**Finding the biaxial strain in the (010) plane that gives ZrTiSn2 (Pmn2_1) the wanted volume per atom**

This memo records a search for the biaxial strain in the (010) plane at which ZrTiSn2 (Pmn2_1) reaches a volume per atom of 20.427 Å³, give or take 0.020 Å³. All runs use LDA in CP2K 2026.2. My runs are limited to -2.25, -1.5, -0.75 and 0 %.

The first run, at -1.5 %, gives 20.218 Å³. The value so far is too low. Since stretching a crystal usually gives it more volume, I moved to 0 %, which gave 20.440 Å³. This value is acceptable, and I stopped the search.